The aim is a density of 4.21 g/cm³ (tolerance 0.02 g/cm³) for AlSb (wurtzite), to be reached by varying the share of Sb replaced by As. Calculations use PBEsol in VASP. No setting other than 0, 16.7, 66.7, 83.3 and 100 % can be sampled.

A first calculation at 83.3 % returns 3.81 g/cm³.
Too low, but a single point leaves the direction open, so a second run follows at 100 %. It yields 3.69 g/cm³.
The last two results, joined by a straight line, meet the target at roughly 28 %. At 16.7 %, the nearest setting, the calculation yields 4.16 g/cm³.
Drawing a straight line through the last two results points to about 8 %. The run at 0 %, closest to this, gives 4.21 g/cm³.
The search is complete after four runs, since this value matches the target within the tolerance.